Selecting from crystals of space group R-3m by mean nearest-neighbour distance

The task is to find, among 14 crystals of space group R-3m, one whose mean nearest-neighbour distance is 2.392 Å within 0.040 Å. Calculations use optB88-vdW in CP2K 2026.2, one crystal at a time.

Known mean atomic masses of the candidates:

| candidate | mean atomic mass (u) |
|---|---|
| CsLaS2 | 84 |
| AlIn | 71 |
| HfSnO4 | 60 |
| LiCoO2 | 24 |
| TiMoC2 | 42 |
| ScGaN2 | 36 |
| Sb4Te5Se | 120 |
| LiYSe2 | 63 |
| HgPbTe2 | 166 |
| NbInS4 | 56 |
| Y2CF | 52 |
| AgBiO2 | 87 |
| NaHgF2 | 65 |
| Hf2SiC | 99 |

Guide for crystals of space group R-3m, from earlier results: a higher mean atomic mass mostly comes with a larger mean nearest-neighbour distance.

1. LiCoO2 is run first and yields 1.976 Å.
2. Too low. Next comes HfSnO4, with a higher mean atomic mass of 60 u, giving 2.188 Å.
3. A straight line through the last two results puts the target at a mean atomic mass of about 95 u. Of those left, Hf2SiC comes nearest (99 u) and gives 2.415 Å.

Target met: Hf2SiC gives 2.415 Å, after three runs.